**Which of the films with (11-20) faces has the wanted ionisation energy**

We look among 10 films with (11-20) faces for one with an ionisation energy of 6.13 eV, within 0.07 eV. Each candidate is calculated separately with PBEsol in the unnamed code. The table below lists the band gap for each candidate, taken from earlier calculations.

\begin{tabular}{lrrr}
\hline
candidate & crystal structure & film & band gap (eV) \\
\hline
AlBiO3(11-20) & R-3 & 10.1 Å & 2.563 \\
GaAgBrN(11-20) & R3m & 6.6 Å & 0.892 \\
Hg5Ge3Sn2S5(11-20) & – & 9 Å, Sn at the surface & 0.555 \\
Li2SnN2(11-20) & P-3m1 & 8.1 Å & 0.652 \\
Cs4CdAsP(11-20) & R3m & 9.3 Å & 0.417 \\
ZnS(11-20) & P6\_3mc & 7.6 Å & 2.646 \\
HgZnTe2(11-20) & R3m & 4.4 Å & 1.663 \\
AgBr(11-20) & wurtzite & 17.4 Å & 1.310 \\
Sc2BiP(11-20) & P6\_3/mmc & 3.8 Å & 0.528 \\
In5As3P2(11-20) & R3m & 8.5 Å & 1.010 \\
\hline
\end{tabular}

Earlier results for films with (11-20) faces show that those with a larger band gap mostly have a higher ionisation energy. We use this to decide which candidate to try next.

Starting with In5As3P2(11-20), we find an ionisation energy of 5.04 eV.

The result is below target, so HgZnTe2(11-20), with a larger band gap of 1.663 eV, is next. It gives 5.21 eV.

As the value falls short of the target, the next candidate is chosen with a larger band gap. This is AlBiO3(11-20) (2.563 eV), which yields 5.85 eV.

With the value too low, the next choice is ZnS(11-20), which has a larger band gap of 2.646 eV and gives 6.17 eV.

So this is the crystal we were looking for.